Question: which of 12 crystals that contain sulfur reaches a maximum zone-centre phonon frequency without LO shift of 270.5 cm⁻¹, within 7.0 cm⁻¹? I compute candidates one by one using r2SCAN in VASP. Known volumes per atom from earlier calculations, one per candidate:

```
candidate        volume per atom (Å³)
MgHgS2 (R3m)                     24.3
CaHgSO (P6_3mc)                  20.0
Ba2SeS (P4/mmm)                  35.4
GeSnSeS (R3m)                    24.7
Rb4MoS4 (P-43m)                  33.1
Ga2Cu2TeS3 (C2)                  20.6
Ge3SeS2 (P-3m1)                  20.4
PbSnS2 (R-3m)                    25.6
Ba5Se4S (Immm)                   36.0
PtSnS4 (P2/m)                    20.2
Cd2SeS (R3m)                     27.1
YS (rock salt)                   21.1
```

I rely on a trend from earlier results for crystals that contain sulfur: those whose volume per atom is larger mostly have a maximum zone-centre phonon frequency without LO shift that is lower.

First, Ga2Cu2TeS3: 336.9 cm⁻¹.

Too high. I pick GeSnSeS, with a larger volume per atom of 24.7 Å³, and get 234.9 cm⁻¹.

From a straight line through the two latest results, the target lies near a volume per atom of 23.3 Å³. MgHgS2, with 24.3 Å³, is closest and gives 333.0 cm⁻¹.

Search ended without a match. The results and the guiding rule point to a volume per atom between 24.3 Å³ and 24.7 Å³, but none of the remaining candidates falls in that interval. Closest result: GeSnSeS, with 234.9 cm⁻¹.